Screening crystals of two elements for a target Young's modulus

Which of 12 crystals of two elements has a Young's modulus of 275.2 GPa, within 10.0 GPa? The Young's modulus is calculated with PET-OMAD-S in UPET, one candidate at a time.

The volume per atom of each candidate is known from earlier calculations:

```
candidate  structure  volume per atom (Å³)
YSb        rock salt                  28.6
NiP2            Pa-3                  13.1
NiS        NiAs type                  12.7
Ge3C5          P-43m                  10.1
GaAs            Pa-3                  20.9
Ta3Sn          Pm-3n                  18.1
Si9C              Cm                  17.6
Te5Se3        I4/mmm                  27.4
BaB6           Pm-3m                  10.9
GaSb        wurtzite                  28.5
MgS        rock salt                  17.4
TaNi3         I4/mmm                  11.9
```

Among crystals of two elements, a larger volume per atom has mostly gone with a lower Young's modulus in earlier results, and the search uses this.

The calculation for Te5Se3, the first candidate, yields 40.6 GPa.

Below the target. Next is NiP2, whose volume per atom is smaller at 13.1 Å³, with a result of 215.1 GPa.

Too low, so next comes a crystal with a smaller volume per atom: BaB6, at 10.9 Å³. It gives 332.2 GPa.

From the last two results, a linear estimate puts the target near a volume per atom of 12.0 Å³. The next candidate is therefore TaNi3, with 11.9 Å³. It gives 276.8 GPa.

This crystal is the one sought, and the search ends here.